The search covers 13 crystals that contain lanthanum, looking for a band gap of 1.38 eV within 0.20 eV, and each candidate is calculated individually with MS2 in VASP 6.6.1. These calculations start from structures that had already been relaxed with PBEsol. The mean atomic mass, known beforehand for all candidates, is given in the table below.

| candidate | structure | mean atomic mass (u) |
|---|---|---|
| LaGaPt2Ge | Pmm2 | 134.28 |
| La4FeRu3Si4 | I-42m | 85.59 |
| LaPtSn | P-62m | 150.90 |
| LaCuS2 | P2_1/c | 66.64 |
| La2TiFeS6 | Fm-3m | 57.39 |
| La2ZrFeS6 | Fm-3m | 61.72 |
| La2ScBiO6 | P4/mmm | 62.77 |
| LaFe2AsN | Cmcm | 67.91 |
| La2ScAlO6 | I4/m | 44.58 |
| La2AlRuO6 | I4/m | 50.19 |
| LaOF | R-3m | 57.97 |
| LaCrO3 | cubic perovskite | 47.78 |
| LaMg2TaO6 | R-3 | 46.45 |

Among crystals that contain lanthanum, earlier results indicate that a higher mean atomic mass usually goes with a smaller band gap. That trend is used to guide the search. Starting with LaFe2AsN, the calculation gives 0.00 eV. The result is too low, so a crystal whose mean atomic mass is lower comes next. That is La2ScAlO6 (44.58 u), which gives 3.73 eV. Drawing a straight line through the two most recent results suggests a mean atomic mass near 59.28 u, so the next candidate is LaOF, with 57.97 u, which yields 4.55 eV. For LaOF the value went the wrong way despite the rule of thumb, which shows that the mean atomic mass alone does not decide the outcome. Even so, the search goes on. Being too high, this calls for a candidate with a mean atomic mass that is higher. LaCuS2, at 66.64 u, gives 1.43 eV. This is the one we were after, which ends the search after four runs.